A search among crystals of three elements for a chosen estimated Vickers hardness

Among 10 crystals of three elements, a crystal with an estimated Vickers hardness of 5.6 GPa, within 0.2 GPa, was sought. Candidates were calculated one after another with PET-OMAD-S in UPET.

Earlier calculations had provided the volume per atom for every candidate. These values are given in the following table.

\begin{tabular}{lr}
\hline
candidate & volume per atom (Å³) \\
\hline
GaIn3N4 (Cm) & 14.44 \\
Al3Sb2As (I-4m2) & 26.94 \\
InB4P5 (Cm) & 13.59 \\
SiGe6Sn5 (P31m) & 27.12 \\
Al4Sb3As (P3m1) & 27.50 \\
Al5Sb4As (Cm) & 27.84 \\
AlBSb2 (R3m) & 23.14 \\
GaIn4Sb5 (Imm2) & 33.32 \\
Ga2SbP (I-42d) & 23.79 \\
Si4Ge3Sn (P-43m) & 22.56 \\
\hline
\end{tabular}

Among crystals of three elements, earlier results had shown that a larger volume per atom was mostly accompanied by a lower estimated Vickers hardness. I used this to choose the next candidate. The calculation for Al3Sb2As, the first candidate, gave 4.5 GPa. As the result lay below the target, Ga2SbP was taken next for its smaller volume per atom of 23.79 Å³, and it gave 5.6 GPa. The search therefore ended with this crystal, which came within the tolerance of the target.